Here it is shown how the pressure can be found at which the change in volume per atom of MgAl2GeC (P3m1) equals −4.5 % to within 0.2 %. Each run is a calculation with r2SCAN in VASP. It should be kept in mind that runs are possible at 1.5, 3, 4.5 and 6 GPa and at no other settings.

To begin with, a calculation is made at 1.5 GPa. It gives −1.7 %.

The search was started at an extreme setting, and the result came out too high. Only one direction is left open. With 4.5 GPa, the next run yields −4.5 %. The target is therefore met within the tolerance, and the search ends here after two runs.